To find out which biaxial strain in the (0001) plane brought the in-plane stress of GaCuS2 (R-3m) to 2.745 GPa (within 0.600 GPa), I did a series of calculations in SIESTA 5.4.2 with LDA. Runs were possible at -3, -1.5, +1.5 and +3 % and at no other settings.

I started at +3 %, which gave 5.175 GPa. With the result too high, I used the fact that more stretching needs more tensile stress to pick the side of the next step. +1.5 % gave 2.710 GPa. The result was within the tolerance, which ended the search after two runs. By interpolation between the runs, the value of exactly 2.745 GPa corresponded to roughly +1.52 %.